# Which of the crystals that contain molybdenum reaches a target mean nearest-neighbour distance

The question is which of 11 crystals that contain molybdenum has a mean nearest-neighbour distance of 2.683 Å, to within 0.020 Å. We answer it with PBE calculations in VASP 6.6.1, one candidate at a time. The table below lists the mean atomic mass of each candidate, which is known beforehand.

```
candidate         mean atomic mass (u)
KLaMoO4 (I4mm)                      48
WMo3O8 (Cmmm)                       50
CoMo3 (R-3m)                        87
Ti2NbMoC4 (R3m)                     42
AlMo4P2C (P-3m1)                    61
ZrCu6Mo (Pmm2)                      71
W3MoO12 (Pmmm)                      52
VCrMo4N6 (P3m1)                     48
HfTiVMoO8 (P2)                      42
HfMoP (P-62m)                      102
Cr4MoAs4C (P3m1)                    62
```

For crystals that contain molybdenum, earlier results link a higher mean atomic mass to a larger mean nearest-neighbour distance in most cases, which directs the search.

The search begins with Cr4MoAs4C, which yields 2.358 Å. Being below the target, this points to a crystal with a higher mean atomic mass, and CoMo3, at 87 u, yields 2.670 Å. With this result, the search finds the crystal that matches the target of 2.683 Å.